# The share of Sr replaced by Ba at which Sr (fcc) reaches a chosen lattice parameter a

For Sr (fcc), the aim was to find the share of Sr replaced by Ba at which the lattice parameter a reaches 6.08 Å, to within 0.02 Å. The calculations were made with r2SCAN in GPAW. Only the settings 0, 37.5, 50, 87.5 and 100 % can be run, and no values in between.

At 37.5 %, the first calculation gave 6.22 Å. Since the value was too high and the direction was not yet known, I made a second run at 50 %, obtaining 6.28 Å. A linear estimate based on the last two runs gives about 8 %, so I took the nearest available setting, 0 %. It gave 6.09 Å. With this result the target is met within the tolerance, after three runs.